We want to find the biaxial strain in the (100) plane at which InSb (Cmcm) has a mean nearest-neighbour distance of 2.9791 Å, allowing 0.0010 Å either way. Each run is a calculation with MS-PBEl in VASP. Runs are available at -1, 0, +1 and +2 % and at no other settings.

A first calculation at 0 % yields 2.9840 Å.

Since the value is too high and one run gives no direction, we probe at -1 %. This gives 2.9954 Å.

That was the wrong direction. Turning around, we try +1 % and get 2.9792 Å.

That is within the tolerance, and no further runs are needed.